This search targets a Fermi velocity of 13.8 ×10⁵ m/s (within 0.3 ×10⁵ m/s) among 12 crystals with the antifluorite structure. I calculate candidates one by one with r2SCAN in the unnamed plane-wave code. The table gives the mean nearest-neighbour distance of every candidate, as obtained in earlier calculations.

| candidate | mean nearest-neighbour distance (Å) |
|---|---|
| In2Au | 2.8432 |
| Mg2Zn | 2.7774 |
| In2Rh | 2.7370 |
| In2Cd | 2.9755 |
| Zn2Ge | 2.5816 |
| Ir2N | 2.3094 |
| Zn2Si | 2.5289 |
| Zn2Sn | 2.7517 |
| Pt2Si | 2.4668 |
| Hf2Ni | 2.6765 |
| Hg2C | 2.5987 |
| Ir2Sb | 2.6068 |

Earlier results for crystals with the antifluorite structure show that those with a larger mean nearest-neighbour distance mostly have a higher Fermi velocity. I use this trend to guide the choice of the next candidate. I start with Ir2N, whose Fermi velocity comes out as 5.7 ×10⁵ m/s. With the result below the target, I move to In2Rh, whose mean nearest-neighbour distance of 2.7370 Å is larger. The calculation gives 8.9 ×10⁵ m/s. Too low. A crystal with a larger mean nearest-neighbour distance comes next, namely In2Cd at 2.9755 Å, which gives 13.6 ×10⁵ m/s. I find the target of 13.8 ×10⁵ m/s met by In2Cd, with 13.6 ×10⁵ m/s, after three runs.